The question is which of 15 films with (001) faces has an ionisation energy of 7.800 eV, within 0.100 eV. It is answered by calculating the ionisation energy of the candidates one by one, with PBE in the unnamed plane-wave code. Before the search is started, the known values of mean nearest-neighbour distance for the candidates are listed, taken from earlier calculations.

| candidate | crystal structure | film | mean nearest-neighbour distance (Å) |
|---|---|---|---|
| AgReO4(001) | I4_1/a | 8.7 Å | 1.88 |
| HfO2(001) | P2_1/c | 13.2 Å | 2.03 |
| SiO2(001) | P4_2/mnm | 5.4 Å | 1.69 |
| RbCl(001) | rock salt | 10.0 Å | 3.32 |
| PbS(001) | rock salt | 15.1 Å | 2.86 |
| CaBr2(001) | rutile | 6.6 Å | 2.81 |
| HfSe2(001) | P2_1/c | 13.2 Å | 2.61 |
| ZnSnO3(001) | C2/m | 15.3 Å | 1.99 |
| CdAs(001) | Pbca | 12.3 Å | 2.57 |
| SiGeO4(001) | P2_1 | 14.3 Å | 1.65 |
| Mg3Zn2O5(001) | Immm | 15.1 Å | 2.09 |
| RbF(001) | rock salt | 14.4 Å | 2.83 |
| Si2SnO6(001) | – | 8 Å, Sn at the surface | 1.81 |
| GeSnO4(001) | P2_1/c | 10.3 Å | 1.88 |
| Zr3HfO8(001) | Immm | 6.9 Å | 2.01 |

From earlier results it is known that, for films with (001) faces, the ionisation energy is mostly lower when the mean nearest-neighbour distance is larger. This rule, which is limited to films with (001) faces, is followed here.

A value of 7.500 eV is obtained for AgReO4(001), the first candidate. The result lies below the target. For this reason SiO2(001) is taken next, as its mean nearest-neighbour distance is smaller (1.69 Å). A value of 7.839 eV is obtained. The target of 7.800 eV is met by SiO2(001), for which 7.839 eV is obtained. In total, two runs were needed.